# Adjusting strain along [0001] under uniaxial stress to reach a chosen mean nearest-neighbour distance in SiGe (R-3m)

Goal: a mean nearest-neighbour distance of 2.383 Å (within 0.001 Å) for SiGe (R-3m), to be reached by adjusting the strain along [0001] under uniaxial stress. All runs used Tersoff in LAMMPS 22 Jul 2025. Only the settings 0, +0.5, +1 and +1.5 % were available for runs.

A first calculation at 0 % gave 2.376 Å.

Since the value was too low and stretching a crystal usually moves its atoms apart, the setting was moved to +0.5 %. That run gave 2.379 Å.

A linear estimate placed the target at about +1.17 %. The run was made at +1 % instead, as the nearest possible setting, and gave 2.383 Å.

This result was close enough to the target of 2.383 Å, within the tolerance, and the search was finished.

All runs described above are listed below in the order they were made.

| strain (%) | mean nearest-neighbour distance (Å) |
|---|---|
| 0 | 2.376 |
| 0.5 | 2.379 |
| 1 | 2.383 |